One candidate at a time, MACE-MPA-0 calculations in MACE give the volume per atom of 13 crystals of space group R-3m, until one reaches 12.720 Å³ within 0.600 Å³.

The table below gives the known mean atomic mass for every candidate.

```
candidate   mean atomic mass (u)
TaNbB2                      73.9
Li2ScTaIr4                 126.1
Sc6InN7                     34.5
Sn2Se3S                     84.4
Co3Rh                       69.9
RbKCu2O3                    42.8
Rh3Pb2S2                   112.5
HgSnSe2                    119.3
Co3PtSnS2                   79.2
Ti2SiC                      34.0
Li2Mn3CdO8                  29.9
Ta3Al                      142.5
RbPt2S3                     95.3
```

The choice of candidate follows a trend from earlier results for crystals of space group R-3m: where the mean atomic mass is higher, the volume per atom is mostly larger as well.

The first run, for Li2ScTaIr4, yields a volume per atom of 14.720 Å³. The result lies above the target. Next is Rh3Pb2S2, whose mean atomic mass of 112.5 u is lower, and the calculation gives 19.415 Å³. The rule of thumb fails for Rh3Pb2S2, whose result is further from the target. Other factors besides mean atomic mass play a part, and the search continues. With the value too high, TaNbB2 follows, with a lower mean atomic mass of 73.9 u. It yields 12.203 Å³. The result for TaNbB2, 12.203 Å³, lies within the tolerance, and the search stops after three runs.